At which strain along [110] under uniaxial stress does the band gap of SiO2 (rutile) reach 5.53 eV, within 0.02 eV? Calculations with PBEsol+D3(BJ) in SIESTA answer this. The possible settings are -2, -1, 0, +1 and +2 %, and no others.

A first calculation at 0 % yields 5.35 eV.
Since the value is too low and one run leaves the direction open, we test −2 % and get 5.52 eV.
The result is within tolerance, which ends the search after two runs.